Target density of BP (zinc blende) and the corresponding share of P replaced by Sb

At what share of P replaced by Sb does BP (zinc blende) have a density of 4.77 g/cm³, within 0.20 g/cm³? This is determined by calculation, using PBE in Quantum ESPRESSO 7.5. Only the settings 0, 25, 50, 75 and 100 % are available for calculation.

The first run, at 75 %, gives 5.54 g/cm³. The value is above the target. With only one point the direction is unknown, so we tried 50 %, which gives 4.90 g/cm³. That is close enough to the target, and the search stops at this point.